# Effect of biaxial strain in the (001) plane on the mean nearest-neighbour distance of Na4Ag4Te2SeS (I4mm)

The biaxial strain in the (001) plane at which Na4Ag4Te2SeS (I4mm) attains a mean nearest-neighbour distance of 2.855 Å, within 0.001 Å, is sought through calculations with r2SCAN in VASP 6.6.1. The computed data cover only the settings 0, +1.2, +2.4 and +3.6 %.

Run one, at +1.2 %, gives 2.857 Å. The result exceeds the target, and a single run fixes no direction, so a trial at +2.4 % is made, giving 2.855 Å. The result matches the target of 2.855 Å within the tolerance, so the search ends after two runs.